# Finding the strain along [100] under uniaxial stress at which Al2Ru (I4/mmm) reaches a given volume per atom

The question is at which strain along [100] under uniaxial stress the volume per atom of Al2Ru (I4/mmm) reaches 13.80 Å³, within 0.01 Å³. I answered it with PBEsol calculations in GPAW 26.7.0. Settings other than -1, 0, +1 and +2 % cannot be run.

The first run, at 0 %, gives 13.74 Å³. The value so far is too low. Since stretching a crystal usually gives it more volume, the next run was +2 %, which gave 13.85 Å³.

Drawing a straight line through the last two results puts the target near +1.1 %. I ran the nearest setting, +1 %, and got 13.80 Å³. The result is within the tolerance. The search is finished after three runs.